Finding the biaxial strain in the (0001) plane at which the maximum atomic spin moment of CoNiRu (P3m1) is 1.401 μB, within 0.007 μB, took several PBEsol calculations in SIESTA, which I describe below. Bear in mind that the calculations can be set up at 0, +1, +2 and +3 % and at no other settings.

At 0 %, the first calculation came out at 1.349 μB. With the first run at the very end of the range and its value too low, there was just one direction left to go. +1 % came next and gave 1.380 μB. From a linear estimate based on the last two runs, the target should lie near +1.7 %, so I went to the nearest available setting, +2 %, and got 1.413 μB. The search ended without a match. The target of 1.401 μB lies between the results for the neighbouring settings +1 % and +2 %, but neither comes within the tolerance. +2 % is the closer one, giving 1.413 μB. Interpolating linearly between the two, the target would be reached at about +1.6 %.